### Determination of the biaxial strain in the (10-10) plane at which ScInN2 (R-3m) attains a specified volume per atom

This entry determines, by calculations with PET-OMAD-S+D3(BJ) in UPET, the biaxial strain in the (10-10) plane that brings the volume per atom of ScInN2 (R-3m) to 11.566 Å³ within 0.020 Å³. Results can be obtained at 0, +1, +2 and +3 % and at no other setting.

The search begins at +1 %, which gives 11.716 Å³. The value so far is too high. Since stretching a crystal usually gives it more volume, the next setting is 0 %, which gives 11.557 Å³.

The result meets the target within the tolerance, and the search stops here, after two runs. Exactly 11.566 Å³ would correspond, on interpolation between the runs, to about +0.06 %.